Tuning the minimum direct gap of Si2N2O (Cmc2_1) by strain along [010] under uniaxial stress

At what strain along [010] under uniaxial stress does Si2N2O (Cmc2_1) have a minimum direct gap of 7.971 eV, within 0.005 eV? Calculations with GLLB-SC in GPAW answer this. The crystal structures had been relaxed with PBEsol before these calculations. Of all possible settings, only 0, +1, +2 and +3 % are covered by calculations.

The first run, at 0 %, gives 8.027 eV.

Too high a value at the very first setting, which lies at one end of the range, leaves settings on one side only. Of these, +2 % is tried next and gives 7.972 eV. Here the result is close enough to 7.971 eV to fall within the tolerance, which ends the search.